The aim is a crystal with a maximum zone-centre phonon frequency without LO shift of 578.88 cm⁻¹, within 20.00 cm⁻¹, chosen from 13 crystals of space group Pm-3m. Candidates are calculated one by one with PET-OMat-S in UPET. Here is the bulk modulus of each candidate, as found in earlier calculations.

| candidate | bulk modulus (GPa) |
|---|---|
| Sc3InC | 95.1 |
| AlFe3C | 216.5 |
| Ru3GaC | 241.4 |
| Ni3NCl3 | 97.6 |
| Sr3PCl3 | 34.1 |
| Re3SnC | 275.8 |
| Zn4TeSe3 | 52.2 |
| Fe4C | 200.5 |
| Gd3SbC | 74.9 |
| YB6 | 169.3 |
| InFe3C | 131.4 |
| GaFe3C | 200.4 |
| MnIr3N | 223.9 |

Earlier results for crystals of space group Pm-3m show that those with a higher bulk modulus mostly have a higher maximum zone-centre phonon frequency without LO shift. I use this to guide my choice.

1. For Fe4C, the first candidate, I find 655.73 cm⁻¹.
2. The result is too high. The next candidate should have a lower bulk modulus, so I take YB6, with 169.3 GPa, and obtain 1337.06 cm⁻¹.
3. Contrary to what the rule of thumb suggests, YB6 is further from the target than before. The bulk modulus alone does not settle the matter, so I go on. Since the value lies above the target, I choose a crystal with a lower bulk modulus. This is Sr3PCl3 (34.1 GPa), which gives 216.47 cm⁻¹.
4. A linear estimate from the last two runs gives a bulk modulus of about 77.8 GPa. The closest candidate still available is Gd3SbC, at 74.9 GPa, and it comes out at 338.68 cm⁻¹.
5. From a linear estimate based on the last two results, the target should lie near a bulk modulus of 155.1 GPa. The closest remaining candidate is InFe3C (131.4 GPa). It gives 569.26 cm⁻¹.

This is close enough to the target of 578.88 cm⁻¹, so I stop here with this crystal after five runs.